The task is to find the biaxial strain in the (001) plane at which Ba2SnO4 (I4/mmm) has a minimum direct gap of 3.030 eV. A deviation of 0.009 eV is allowed. Each run is a calculation with WC, done in FLEUR MaX-R8.1. All structures were first relaxed. This was done with r2SCAN. The runs can be done at -1.6, -0.8, 0, +0.8 and +1.6 %. No other settings are possible.

First, a run at 0 %. This gives 3.095 eV. The value is above the target. We do not yet know the direction. A second run at +1.6 % gives 3.003 eV. A linear estimate from the last two runs gives about +1.13 %. The nearest available setting is +0.8 %. There we get 3.049 eV. The search ends without a match. The results for +0.8 % and +1.6 % lie on either side of 3.030 eV. Both miss the tolerance. We report +0.8 %, which comes closest with 3.049 eV. Drawing a straight line between the two results gives about +1.13 % for the target.